## Finding the pressure that gives BeSe (zinc blende) a target minimum direct gap

We determine the pressure at which BeSe (zinc blende) has a minimum direct gap of 4.466 eV. The tolerance is 0.040 eV. Calculations use PBE as implemented in VASP 6.6.1. Calculations are available only at 0, 3, 6 and 12 GPa.

At 0 GPa, the first calculation yields 4.207 eV.
The opening run, at an extreme setting, returns too low a value. This leaves settings on one side only. With 6 GPa, the result is 4.729 eV.
A linear estimate from the last two runs points to about 3.0 GPa. We run the closest available setting, 3 GPa. This yields 4.481 eV.
This agrees with the target within the tolerance, and the search ends.